From a set of 13 crystals that contain arsenic, a crystal with a band gap of 0.89 eV, within 0.09 eV, is to be found by successive HSE06@PBE calculations with GPAW. Prior to these calculations, all structures were relaxed with PBEsol.

Known values of the mean atomic mass are given for all candidates in the following table.

| candidate | mean atomic mass (u) |
|---|---|
| Ga5InAs6 (Cm) | 76.08 |
| CsSr2AsI2 (P-6m2) | 106.15 |
| Al4In8SbAsP10 (Cm) | 63.87 |
| AlGa5As3P3 (Pmm2) | 57.77 |
| Mg2Si2As3P (C2) | 45.06 |
| Ga8As7P (P3m1) | 69.58 |
| SiAs2O7 (P6_3/m) | 28.99 |
| Al5As3P2 (Imm2) | 42.16 |
| AlInAs2 (F-43m) | 72.91 |
| Al2BSbAs2 (Imm2) | 56.06 |
| In2AsP (Ama2) | 83.88 |
| Li2BiAsO6 (R3) | 39.38 |
| Al4SbAs2P (P-42m) | 51.31 |

Among crystals that contain arsenic, a smaller band gap has mostly been found together with a higher mean atomic mass in earlier work. The selection is guided accordingly. Calculation of the first candidate, Al5As3P2, gives 2.08 eV. The value exceeds the target, so a candidate with a higher mean atomic mass is chosen. For Al4In8SbAsP10 (63.87 u), 1.42 eV is obtained. From a straight line through the two most recent results, a mean atomic mass of about 81.30 u is expected to meet the target. In2AsP (83.88 u) comes closest among those left and gives 0.77 eV. The target is estimated at a mean atomic mass of about 80.19 u by a straight line through the last two points, and Ga5InAs6, with 76.08 u, is the closest remaining choice. It gives 0.95 eV. With this value, the target of 0.89 eV is reached, and this crystal was taken as the answer after four runs.